Screening crystals that contain iron for a target transverse speed of sound

Among 15 crystals that contain iron, one with a transverse speed of sound of 2.947 km/s, within 0.040 km/s, is sought. Calculations with MACE-MPA-0 in MACE are run one candidate at a time. The candidates and their known mean atomic masses are listed below.

```
candidate      structure  mean atomic mass (u)
CrFeNi2             Pmmm                  56.3
GaFeCo2          Heusler                  60.9
MnFeNi5Pt           Imma                  74.9
FeNi4Pt3          I4/mmm                 109.5
Ti2MnAl2FeNi2      P-4m2                  47.2
GaFe3O6               R3                  33.3
InFeNiO4             R3m                  41.9
Ta4FeTe4Se4        F-43m                 123.5
V2FeW            Heusler                  85.4
TiFe2C           Heusler                  42.9
Fe3Co2Pt           P-3m1                  80.1
ScFe2BiO6             R3                  46.2
FeCu              P4/mmm                  59.7
FeNi2Pt             Cmmm                  92.1
Fe3Co2Ni          P4/mmm                  57.3
```

We choose candidates using a trend in earlier results for crystals that contain iron. In these, the transverse speed of sound is mostly lower when the mean atomic mass is higher. For TiFe2C, the first candidate, the calculated transverse speed of sound is 2.625 km/s. The value falls short of the target. GaFe3O6, whose mean atomic mass is lower at 33.3 u, is calculated next. It gives 3.451 km/s. A linear estimate from the last two results gives a mean atomic mass of about 39.2 u. The closest remaining candidate is InFeNiO4, at 41.9 u. It gives 2.979 km/s. This crystal meets the target. The search took three runs.